This workflow searches 9 crystals of space group P4/nmm for a band gap of 2.992 eV, accepting results within 0.090 eV. Each candidate is calculated in turn with PBE0@PBE in GPAW 26.7.0. The geometries used here were obtained from an earlier relaxation with PBE+D3(BJ). Each candidate's mean atomic mass has already been determined and is shown in the following table.

| candidate | mean atomic mass (u) |
|---|---|
| BiBrO | 102 |
| YIO | 77 |
| LiHO | 8 |
| BiClO | 87 |
| NaHS | 19 |
| SnPbO2 | 89 |
| BaSnF4 | 55 |
| SbBrO | 73 |
| BiIO | 117 |

Earlier results for crystals of space group P4/nmm show that those with a higher mean atomic mass mostly have a smaller band gap, and this guides the choice of the next candidate.

The first candidate is BiBrO, with a calculated band gap of 3.741 eV. Too high. The next choice is BiIO, whose mean atomic mass of 117 u is higher, and it yields 3.056 eV. That matches the target within the tolerance, and the search stops.